This search targets a volume per atom of 8.01 Å³, within 0.02 Å³, for CO2 (P6_222), varying the pressure. All runs use r2SCAN in the unnamed plane-wave code. Runs can be performed at 0, 3, 6, 9 and 12 GPa, and at no other setting.

Run 1 is made at 3 GPa and gives 7.93 Å³. It is known that pressure lowers the volume per atom. As the value was too low, the search moved to 0 GPa, and the result was 8.02 Å³. The deviation from the target is within the tolerance. The search therefore ends. An interpolation between runs places exactly 8.01 Å³ at about 0.33 GPa.